Our aim was to locate the strain along [001] under uniaxial stress at which TiVO4 (Pnc2) has a volume per atom of 10.37 Å³, allowing a deviation of 0.01 Å³, and we did this through a series of PET-OMat-S calculations in UPET. Only the settings -3, -2, -1 and 0 % were available for runs, and no values between them have been computed.

We began at -3 % and obtained 10.26 Å³. The value obtained so far was too low, and since stretching a crystal usually gives it more volume, the search moved to -2 %, which gave 10.30 Å³. Drawing a straight line through the two most recent results puts the target near -0.3 %. We therefore chose 0 %, which is as close as the settings allow, and found 10.37 Å³. That is close enough to the target of 10.37 Å³, and no further runs were needed.